Which shear strain between [100] and [001] gives GaInSb2 (P-4m2) a mean nearest-neighbour distance of 2.7114 Å, within 0.0010 Å? We find out by calculation with r2SCAN in the unnamed plane-wave code. Runs are available only at 0, +1.8, +3.6 and +5.4 %.

We begin at 0 %. The result is 2.7181 Å.

The search starts at the edge of the range of settings. That first value is already too high. So every remaining candidate lies on one side. Next comes +1.8 %. The result is 2.7117 Å. This meets the target. At +1.8 %, the value is 2.7117 Å. The search took two runs.